The aim is to identify, among 11 crystals that contain niobium, one with a longitudinal speed of sound of 5.9 km/s within 0.1 km/s. The candidates are calculated one after the other with PET-OMat-S in UPET 0.3.1. From earlier calculations, the mean nearest-neighbour distance is known for each of the candidates. The table below gives these values.

```
candidate       structure  mean nearest-neighbour distance (Å)
Ta2Nb2C3           I4/mmm                                 2.18
TiNbRu2            P4/mmm                                 2.68
NbN             rock salt                                 2.23
NbTe4              P4/mcc                                 2.90
TaNb3Ge4Bi2Sb2       I4mm                                 2.80
NbVW2Si5               Cm                                 2.64
TaNbC                P2/m                                 2.19
Nb4V2C3             P-3m1                                 2.14
TiTaNbC3             I4mm                                 2.18
NbGaCS                R3m                                 2.26
TiNbMo2              Cmmm                                 2.72
```

The choice is guided by a trend seen in earlier results for crystals that contain niobium: among them, a larger mean nearest-neighbour distance mostly goes with a lower longitudinal speed of sound.

The calculation is first performed for NbN, yielding a longitudinal speed of sound of 6.7 km/s. Since the value exceeds the target, a candidate with a larger mean nearest-neighbour distance is chosen, namely NbVW2Si5 (2.64 Å). The calculation yields 6.3 km/s. This result is too high, so a crystal with a larger mean nearest-neighbour distance is taken next: TiNbMo2, with a mean nearest-neighbour distance of 2.72 Å. It gives 5.4 km/s. If the last two results are joined by a straight line, the target corresponds to a mean nearest-neighbour distance of about 2.68 Å. Among the remaining crystals, TiNbRu2, at 2.68 Å, lies nearest. It yields 5.9 km/s. With this, the crystal that was sought has been found.